The question addressed here is at which biaxial strain in the (10-10) plane the volume per atom of SiGe (P-6m2) reaches 21.086 Å³, within 0.080 Å³, and calculations with VASP 6.6.1 at the r2SCAN level are used to answer it. Because runs can be performed only at -3.6, -2.4, -1.2 and 0 %, the discussion that follows is confined to these settings.

The opening run is made at -3.6 % and returns 20.137 Å³.

The result so far was too low, and since stretching a crystal usually gives it more volume, the next run used -2.4 %, which gave 20.510 Å³.

A straight line through the last two runs reaches the target at about -0.5 %, and the nearest available setting, 0 %, gives 21.306 Å³.

A linear estimate based on the two latest runs gives roughly -0.7 %, and the calculation at the closest available setting, -1.2 %, returns 20.903 Å³.

The target of 21.086 Å³ falls between the results for -1.2 % and 0 %, two neighbouring settings, and since neither is within the tolerance, the search concluded without a match. The closest result is that of -1.2 %, at 20.903 Å³, while a straight line between the two points meets the target at about -0.7 %.

Each of the calculations discussed above is listed in the table that follows, in the order in which it was run.

```json
[
  {"strain (%)": -3.6, "volume per atom (Å³)": 20.137},
  {"strain (%)": -2.4, "volume per atom (Å³)": 20.510},
  {"strain (%)": 0, "volume per atom (Å³)": 21.306},
  {"strain (%)": -1.2, "volume per atom (Å³)": 20.903}
]
```